The question considered here is which of 10 crystals that contain antimony has an effective electron mass of 0.247 mₑ, within 0.020 mₑ. The effective electron mass is calculated for one candidate at a time with SCAN in VASP. These calculations start from structures that had been relaxed with PBE. Previous calculations have established the minimum direct gap of all candidates. The values are collected in the table that follows.

| candidate | minimum direct gap (eV) |
|---|---|
| AlBSbAs (P3m1) | 1.03 |
| Al2SbAs (R3m) | 0.68 |
| ScAlSb2 (R3m) | 1.49 |
| Li2AgSb (Cmcm) | 0.38 |
| KSbSe2 (P2/c) | 1.39 |
| Li2TaSbO6 (R3) | 3.78 |
| BiSbTe3 (Pmc2_1) | 0.63 |
| Al5Sb4P (R3m) | 0.50 |
| Ta3SbO10 (Pm) | 2.04 |
| Al4SbAs3 (P-43m) | 1.04 |

Earlier results for crystals that contain antimony show that those with a larger minimum direct gap mostly have a larger effective electron mass. This guides the choice of candidates.

1. Ta3SbO10 is calculated first and gives 0.596 mₑ.
2. A smaller minimum direct gap is called for, as the last value was too high. For Al5Sb4P, with a minimum direct gap of 0.50 eV, the calculation gives 0.158 mₑ.
3. The last two results, joined by a straight line, suggest a minimum direct gap of about 0.81 eV. Among the candidates not yet calculated, Al2SbAs (0.68 eV) is closest. It gives 0.110 mₑ.
4. For Al2SbAs, the value departs from the target rather than approaching it, which shows that the minimum direct gap is not all that matters. The search goes on. A larger minimum direct gap is called for, as the last value was too low. For KSbSe2, with a minimum direct gap of 1.39 eV, the calculation gives 0.391 mₑ.
5. A straight line through the preceding two results points to a minimum direct gap of about 1.03 eV. The candidate nearest this value is AlBSbAs (1.03 eV), for which 0.255 mₑ is obtained.

The search thus ends with this crystal, whose value matches the target of 0.247 mₑ within the tolerance.